Here's a search through 14 crystals of space group R3 for a band gap of 1.532 eV (tolerance 0.100 eV). Each band gap is an LDA calculation in CP2K, done one candidate at a time. For each candidate, the mean nearest-neighbour distance is already available from earlier calculations:

```
candidate   mean nearest-neighbour distance (Å)
MgTi2GeO6                                 1.917
Mg2SiGeSe6                                2.494
AlBi3O6                                   2.046
Si7Ge                                     2.345
Cr2AlCuSe6                                2.461
Sc2AlGaS6                                 2.386
ScAlSnPbO6                                2.006
ScFeBi2O6                                 2.045
Sc2AlGaSe6                                2.552
Co3NiGe4                                  2.342
Zr3GaMo3Sn                                2.619
Cd2BiSbO6                                 2.093
ScAlBi2O6                                 2.003
Sc2AlGaO6                                 1.922
```

Among crystals of space group R3, the earlier data show mean nearest-neighbour distance and band gap mostly moving in opposite directions: a larger mean nearest-neighbour distance usually means a smaller band gap. The choice of candidates follows that.

The first candidate is Mg2SiGeSe6, and its band gap comes out at 0.194 eV.

Too low means going to a smaller mean nearest-neighbour distance. For Co3NiGe4 (mean nearest-neighbour distance 2.342 Å) the result is 0.000 eV.

Co3NiGe4 went in the opposite direction to what the mean nearest-neighbour distance suggested, so the mean nearest-neighbour distance is only a rough guide. Since the result is below the target, I picked a crystal with a smaller mean nearest-neighbour distance, AlBi3O6 with 2.046 Å, and got 2.110 eV.

A straight line through the last two results puts the target at a mean nearest-neighbour distance of about 2.127 Å. Of the candidates left, Cd2BiSbO6 is closest (2.093 Å), and it gives 1.535 eV.

It's within the tolerance, so this is the one. Total: four runs.